The question is which of 10 crystals of space group P-43m reaches an effective electron mass of 0.20 mₑ, with a tolerance of 0.03 mₑ. PBE calculations in GPAW 26.7.0 test one candidate at a time. The calculations start from structures already relaxed with PBEsol.

Earlier calculations give the band gap of each candidate, as listed below.

| candidate | band gap (eV) |
|---|---|
| Zn4Te3Se | 1.14 |
| Cu4BrN | 0.82 |
| InB3N4 | 3.45 |
| Cu4NCl | 0.95 |
| Rb4HfSe4 | 2.63 |
| BeHg3S4 | 0.48 |
| Au4PF | 0.55 |
| SrLiAl3P4 | 1.43 |
| Au4AsF | 0.30 |
| TaCu3S4 | 1.91 |

Earlier results for crystals of space group P-43m show that those with a larger band gap mostly have a larger effective electron mass, and this guides the choice.

The search starts with BeHg3S4, which gives 0.09 mₑ.

That lies below the target. Choosing a larger band gap leads to Cu4BrN, at 0.82 eV, which gives 0.48 mₑ.

Linear estimate from the last two results: a band gap of about 0.58 eV. The closest remaining candidate is Au4PF, at 0.55 eV, giving 0.19 mₑ.

This crystal is the one that was looked for, so the search ends here.